A wanted mean nearest-neighbour distance for W3MoSi5Ge3 (P4mm) by adjusting the biaxial strain in the (001) plane

Calculations with PET-OMAD-S in UPET are used to find the biaxial strain in the (001) plane at which the mean nearest-neighbour distance of W3MoSi5Ge3 (P4mm) equals 2.5979 Å within 0.0010 Å. The available settings are -1.2, 0, +1.2 and +2.4 %. No other setting can be run.

The first run, at −1.2 %, gives 2.6117 Å.

The search began at the limit of the available settings, and the result there was too high. With only one direction left open, the next run took 0 % and returned 2.6072 Å.

By a straight line through the last two runs, the target lies at about +2.5 %. Taking the nearest setting, +2.4 %, the result is 2.5871 Å.

Drawing a straight line through the last two results puts the target near +1.1 %. The run at +1.2 %, the nearest setting, gives 2.5975 Å.

This is within the tolerance. The search is complete after four runs.